Finding the pressure that gives ZrMoN2 (P-3m1) a chosen density

At which pressure does the density of ZrMoN2 (P-3m1) come to 8.50 g/cm³, within 0.01 g/cm³? The following runs with LDA in CP2K 2026.2 settle this. In this workflow the setting can take the values 0, 2.5, 5 and 7.5 GPa and nothing in between.

A first run at 7.5 GPa yields 8.56 g/cm³.
The current value is too high. Since pressure raises the density, the next setting has to lie on the side that corrects this, which is 2.5 GPa. It gives 8.43 g/cm³.
Drawing a straight line through the last two results, we expect the target near 5.2 GPa. We run the closest available setting, 5 GPa, and get 8.50 g/cm³.
The result is within the tolerance, which ends the search.

Here is the full list of runs, kept in the same order as they were made.

| pressure (GPa) | density (g/cm³) |
|---|---|
| 7.5 | 8.56 |
| 2.5 | 8.43 |
| 5 | 8.50 |